Which of 9 crystals that contain tungsten had a density of 7.780 g/cm³, to within 0.100 g/cm³, was determined by calculating one candidate at a time with rVV10 in the unnamed code.

The table below gave the known mean atomic mass of each candidate.

```
candidate         mean atomic mass (u)
WMoS4 (P-6m2)                       68
WMoSe4 (P-3m1)                      99
WSe2 (P6_3mc)                      114
WSn3Se8 (P-3m1)                     98
Ti3WSe5S3 (P3m1)                    68
TaWSe4 (P-3m1)                     113
WSnSe2S2 (P-3m1)                    87
WSnTe2Se2 (P3m1)                   119
W4Te5S3 (Cm)                       122
```

The choice of candidates followed earlier results for crystals that contain tungsten, in which a higher mean atomic mass mostly came with a higher density. The search started with WSn3Se8, for which the result was 6.307 g/cm³. The value lay below the target. W4Te5S3, with a higher mean atomic mass of 122 u, was calculated next and gave 8.582 g/cm³. A linear estimate from the last two results placed the target near a mean atomic mass of 114 u. The closest remaining candidate was WSe2, at 114 u, which gave 8.798 g/cm³. With WSe2, the result went the wrong way despite the rule of thumb, which showed that the mean atomic mass alone did not settle the matter. The search was continued. Since the value was above the target, the search moved to a lower mean atomic mass with WMoSe4, at 99 u, which gave 7.720 g/cm³. This crystal was the one sought, and no further candidates were examined.